# Setting the thickness of a film with (010) faces so that Ta2MoCN2 (Amm2) has the required mean nearest-neighbour distance

Find the thickness of a film with (010) faces that brings the mean nearest-neighbour distance of Ta2MoCN2 (Amm2) to 1.9930 Å within 0.0020 Å. Calculations use PBEsol in VASP. Restrict the search to 4.5, 9.1, 13.6 and 18.2 Å, since these are the only settings at which runs can be carried out.

We start at 18.2 Å and obtain 2.0355 Å.

The first run, at the outermost setting, gave a value that is too high. With that, the search can only move in one direction. Next comes 9.1 Å, with a result of 2.0179 Å.

Right direction, but not far enough. The next run, at 4.5 Å, gives 1.9942 Å.

That is close enough to the target, so we stop here.